Picking a crystal by its density from crystals of space group Imm2

We search 10 crystals of space group Imm2 for one with a density of 4.789 g/cm³, allowing 0.200 g/cm³ either way. Each candidate is calculated on its own, with SevenNet-0 in SevenNet 0.13.0. The mean atomic mass is already known for every candidate. Here it is:

| candidate | mean atomic mass (u) |
|---|---|
| NbVP2 | 51.4 |
| HfTiTaO6 | 55.9 |
| Ta3Nb3As2P4 | 91.3 |
| BaZrAl2O6 | 37.9 |
| Mg2Zn2SiGeO8 | 29.1 |
| BaSrTi2O6 | 41.7 |
| AlGa3InAs5 | 72.6 |
| Na2LiAg2F5 | 36.4 |
| HfMoP2 | 84.1 |
| Si3GeSn2 | 65.7 |

Earlier results tell us something useful about crystals of space group Imm2: when the mean atomic mass is higher, the density is mostly higher as well. This guides which candidate we pick. For HfTiTaO6, the first one we try, the density is 9.007 g/cm³. Since the result is too high, the next candidate should have a lower mean atomic mass. We take Mg2Zn2SiGeO8 (29.1 u) and get 4.737 g/cm³. This is the one we were after, with the target of 4.789 g/cm³ met, and the search ends after two runs.